**Looking through crystals that contain phosphorus for the right mean nearest-neighbour distance**

My goal was to find, among 16 crystals that contain phosphorus, one whose mean nearest-neighbour distance comes to 2.54 Å within 0.03 Å. I ran PBE calculations in Quantum ESPRESSO 7.5 for one candidate at a time.

I already had the mean atomic mass for all of them:

| candidate | mean atomic mass (u) |
|---|---|
| B3P2N (P3m1) | 18.1 |
| Ga3In4As5P2 (R3m) | 78.9 |
| In8SbAsP6 (Cm) | 81.3 |
| V2ZnP4O14 (P-1) | 24.5 |
| MgCuPCl (P4/mmm) | 38.6 |
| Li3P (P6/mmm) | 12.9 |
| Ga2InAsP2 (Imm2) | 65.2 |
| AlSbAsP (R3m) | 63.7 |
| AlGa2InP4 (Pm) | 50.6 |
| AlGa4P5 (Imm2) | 46.1 |
| ScInPN (P3m1) | 51.2 |
| Pb2BiPS6 (C2/m) | 84.7 |
| MnPtP (P-62m) | 93.7 |
| LiCo6P4 (P-6m2) | 44.0 |
| Al2Ga6P7N (Pm) | 43.9 |
| SnP (rock salt) | 74.8 |

Earlier results for crystals that contain phosphorus show that those with a higher mean atomic mass mostly have a larger mean nearest-neighbour distance, so I used that to guide my choice.

The first crystal I calculated was In8SbAsP6, which gave 2.60 Å. Too high. Next I took SnP, whose mean atomic mass is lower (74.8 u), and got 2.79 Å. SnP went the wrong way, contrary to what I expected from its mean atomic mass. So mean atomic mass is only part of the picture, and I continued. Since the result exceeds the target, the next candidate should have a lower mean atomic mass. AlGa2InP4 is chosen (50.6 u), and 2.41 Å is obtained. A linear estimate from the two latest results gives a mean atomic mass near 58.9 u. I picked AlSbAsP, whose mean atomic mass of 63.7 u is closest, and found 2.53 Å. That makes this the crystal I was after, matching 2.54 Å closely enough.